Calculations with RPBE in GPAW are run on one candidate at a time to find which of 13 crystals that contain germanium has a minimum direct gap of 4.970 eV, within 0.200 eV. The calculations start from crystal structures that had previously been relaxed with r2SCAN.

The known mean atomic masses of the candidates are given in the table that follows.

| candidate | structure | mean atomic mass (u) |
|---|---|---|
| GeSnSe4 | I-4 | 85 |
| SiGeSnSe6 | Cc | 77 |
| MgGe2TeO6 | Fm-3m | 39 |
| Hf2SiGeO8 | I-4m2 | 49 |
| SiGe2 | P3m1 | 58 |
| Si11Ge | Pmm2 | 32 |
| Zn2SiGeP4 | Pc | 44 |
| SiGeSnS6 | Cc | 46 |
| SiGeSnTe6 | Cc | 109 |
| SiGeSnO6 | Cc | 35 |
| CsGeI2Br | P4/mmm | 108 |
| HfGe3O8 | Cmmm | 44 |
| SiGeO4 | I-4 | 27 |

Since earlier results for crystals that contain germanium show that those with a higher mean atomic mass mostly have a smaller minimum direct gap, the mean atomic mass served as a guide in choosing the next candidate.

The search starts with Zn2SiGeP4, whose minimum direct gap comes out at 1.460 eV. Since the value lies below the target, the search moves to a lower mean atomic mass and takes SiGeO4 (27 u), which yields 5.101 eV. With this the search ended, since this crystal meets the target of 4.970 eV, after two runs in total.